For HfTe2 (single layer), the biaxial strain in its plane that gives a minimum optical phonon frequency of 71.7 cm⁻¹, within 0.7 cm⁻¹, is sought with PBE calculations in CP2K. Runs can be made at 0, +1, +2 and +3 % and at no other settings.

The first run, at 0 %, gives 85.0 cm⁻¹.

The first run used the extreme setting and gave a value that is too high, so only settings on one side remain. The next is +1 %, which gives 79.6 cm⁻¹.

A linear estimate from the last two runs puts the target near +2.5 %. The closest setting, +2 %, yields 75.6 cm⁻¹.

On a straight line through the last two points, the target lies at about +3.0 %. A run at the nearest setting, +3 %, gives 71.8 cm⁻¹.

That meets the target of 71.7 cm⁻¹ within tolerance. The search stops here, after four runs.